## Computational screening of crystals of space group I4/mmm by effective hole mass

The aim is an effective hole mass of 1.42 mₑ (within 0.04 mₑ) among 11 crystals of space group I4/mmm. r2SCAN calculations in VASP 6.6.1 treat one candidate at a time.

Earlier calculations give the band gap of each candidate, as listed below.

| candidate | band gap (eV) |
|---|---|
| Ba3In2O6 | 1.35 |
| Sr4As2O | 1.54 |
| Na2La2Si3O10 | 3.38 |
| Li2La2Si3O10 | 3.24 |
| MgPb2SeS2 | 1.37 |
| Ca2HfO4 | 4.12 |
| K2La2Si3O10 | 3.30 |
| Li3ScCl4F2 | 4.62 |
| Ca2ZnP2 | 0.62 |
| Sr3Ga2O6 | 1.71 |
| Ca2SiO4 | 4.88 |

Within crystals of space group I4/mmm, previous results link a larger band gap mostly to a larger effective hole mass. The next candidate is chosen with this in mind. The calculation for Li3ScCl4F2 comes first and returns 2.59 mₑ. Next is Sr3Ga2O6, whose band gap of 1.71 eV is smaller. Its result is 1.12 mₑ. Since the value is too low, K2La2Si3O10 is tried next, having a larger band gap of 3.30 eV. It yields 1.33 mₑ. The linear estimate for band gap is about 3.98 eV. Of the remaining candidates, Ca2HfO4 (4.12 eV) is nearest and returns 1.40 mₑ. Matching the target of 1.42 mₑ, this crystal is the one sought, found after four runs.